# ZnHg2Te3 (Imm2): finding the biaxial strain in the (010) plane that gives a chosen mean nearest-neighbour distance

Which biaxial strain in the (010) plane puts the mean nearest-neighbour distance of ZnHg2Te3 (Imm2) at 2.697 Å, within 0.001 Å? Calculations with Stillinger-Weber in LAMMPS settle it. Runs are only available at -0.75, 0, +0.75 and +1.5 %.

Starting at +0.75 %: 2.704 Å. So far the result is too high. Because stretching a crystal usually moves its atoms apart, the setting moves to -0.75 %, which gives 2.690 Å.

The last two runs, joined by a straight line, put the target near 0.00 %. The closest available, 0 %, gives 2.697 Å. That is within the tolerance, so the search stops here.

Full list of runs, in the order in which they were done:

```
strain (%)  mean nearest-neighbour distance (Å)
0.75                                      2.704
-0.75                                     2.690
0                                         2.697
```